**Reaching a target uniaxial stress in InP (zinc blende) by varying the strain along [001] under uniaxial stress**

Goal: a uniaxial stress of −1.2 GPa for InP (zinc blende), within 0.1 GPa, by choosing the strain along [001] under uniaxial stress. Method: PBEsol, run in Quantum ESPRESSO. Runs are available only at -3, -1.5, +1.5 and +3 %.

The starting point is +3 %. There the value is 1.8 GPa. At this point the value is too high. A known fact helps here: more stretching needs more tensile stress. It points the search toward −1.5 %. The value for −1.5 % is −0.9 GPa.

The last step helped but fell short. Going on to −3 % gives −1.6 GPa. The target of −1.2 GPa is bracketed by −3 % and −1.5 %. There is no setting between these two. Neither result is within the tolerance. We report −1.5 % as closest, with −0.9 GPa. A straight line between the two results hits the target at roughly −2.1 %.

For reference, the next table gathers all of these runs in the order in which they were done.

```json
[
  {"strain (%)": 3, "uniaxial stress (GPa)": 1.8},
  {"strain (%)": -1.5, "uniaxial stress (GPa)": -0.9},
  {"strain (%)": -3, "uniaxial stress (GPa)": -1.6}
]
```